Which of 14 crystals of space group R3 has a band gap of 1.8 eV, within 0.1 eV? The band gap is calculated with PBE in VASP, one candidate at a time. Earlier calculations give the mean nearest-neighbour distance for each candidate, as follows.

| candidate | mean nearest-neighbour distance (Å) |
|---|---|
| Li2TiWO6 | 1.891 |
| Na2Sb2S3O3 | 2.262 |
| In6SbAs4P | 2.659 |
| Pd4SeS7 | 2.227 |
| Al4CoNi3 | 2.410 |
| ScAl3Ga4S12 | 2.404 |
| AlGaO3 | 1.903 |
| LiTi2SbO6 | 1.923 |
| CrAl3O6 | 1.886 |
| Ag3SI | 2.657 |
| NbAlCd2S6 | 2.414 |
| MgZn4CdO6 | 2.011 |
| Mg2SiSnO6 | 1.898 |
| GaCuSn2O6 | 2.030 |

The choice is guided by earlier results for crystals of space group R3: a larger mean nearest-neighbour distance usually comes with a smaller band gap. The first candidate is MgZn4CdO6, with a band gap of 0.9 eV. The value falls short of the target, so the next candidate has a smaller mean nearest-neighbour distance. CrAl3O6, at 1.886 Å, gives 2.4 eV. The last two results, joined by a straight line, suggest a mean nearest-neighbour distance of about 1.936 Å. The nearest candidate still available is LiTi2SbO6 at 1.923 Å. It gives 2.2 eV. No candidate was found for the target of 1.8 eV. The expected mean nearest-neighbour distance lies between 1.923 Å and 2.011 Å, as set by the results and the search rule, and no untried candidate has a value there. LiTi2SbO6 came closest, with 2.2 eV.